Identifying, among crystals that contain palladium, a crystal with a specified net spin moment per atom

The search covers 12 crystals that contain palladium, of which one with a net spin moment per atom of 1.29 μB, to within 0.04 μB, is required. Each candidate is calculated individually with LDA in VASP. The geometries were not optimised in this step, having previously been relaxed with PBEsol. The table below lists the density of states near the Fermi level of each candidate, taken from earlier calculations.

| candidate | structure | DOS within 0.2 eV of the Fermi level (states/eV per atom) |
|---|---|---|
| FeCoNiPd | P2/m | 0.99 |
| Ni6PdPt | Pmm2 | 1.87 |
| CoPd | WC type | 1.07 |
| MnCo3Pd2Pt2 | Pmmm | 1.67 |
| CoNiPd2 | Pmmm | 1.25 |
| Co2Pd | I4/mcm | 1.31 |
| Ni7Pd | C2/m | 1.71 |
| MnFe3Pd2Pt2 | Pmmm | 1.37 |
| Co3Pd | P-6m2 | 1.03 |
| Fe2CoPd2 | I4mm | 0.88 |
| Fe2Ni4PdPt | Pmmm | 0.95 |
| FePd | R-3m | 0.86 |

Earlier results for crystals that contain palladium show that those with a higher density of states near the Fermi level mostly have a smaller net spin moment per atom, and this guides the choice of candidates.

For MnCo3Pd2Pt2, the first candidate, the calculation yields 0.90 μB. The result lies below the target. A candidate with a lower density of states near the Fermi level is therefore selected, namely CoNiPd2, at 1.25 states/eV per atom, and its calculation yields 0.79 μB. Contrary to the rule of thumb, the calculation for CoNiPd2 moves the result away from the target, so factors other than the density of states near the Fermi level must play a part. The search continues. To raise the result, the search moves to a lower density of states near the Fermi level, selecting FePd (0.86 states/eV per atom). The value obtained is 1.56 μB. Drawing a straight line through the two most recent results, the target corresponds to a density of states near the Fermi level of approximately 1.00 states/eV per atom. The closest remaining candidate is FeCoNiPd, at 0.99 states/eV per atom, which gives 1.34 μB. A straight line through the last two results places the target at a density of states near the Fermi level of about 1.02 states/eV per atom. Of the remaining candidates, Co3Pd comes closest, with 1.03 states/eV per atom, and gives 1.29 μB. The result matches the target of 1.29 μB, so this crystal is the one sought.